# Matching a target minimum direct gap within crystals with the zinc-blende structure

Goal: among 9 crystals with the zinc-blende structure, one with a minimum direct gap of 1.290 eV, within 0.080 eV. Candidates run one by one with r2SCAN+D3(BJ) in GPAW 26.7.0.

From earlier calculations, the candidates have the following mean nearest-neighbour distances.

```
candidate  mean nearest-neighbour distance (Å)
BAs                                     2.0640
BSb                                     2.2584
ZnS                                     2.3174
BP                                      1.9575
GaN                                     1.9610
CdS                                     2.5298
BN                                      1.5591
MgTe                                    2.7836
PbTe                                    3.1349
```

For crystals with the zinc-blende structure, earlier results link a larger mean nearest-neighbour distance mostly to a smaller minimum direct gap, which guides the next choice.

The first candidate, BSb, gives 3.053 eV.

To bring the result down, CdS was tried, having a larger mean nearest-neighbour distance of 2.5298 Å. It gives 1.550 eV.

The result is too high, so MgTe follows, its mean nearest-neighbour distance larger at 2.7836 Å. Result 3.203 eV.

With MgTe the result moved away from the target. So mean nearest-neighbour distance is not all that counts, and the search continues. To bring the result down, PbTe was tried, having a larger mean nearest-neighbour distance of 3.1349 Å. It gives 1.334 eV.

It is within tolerance, so this is the crystal sought.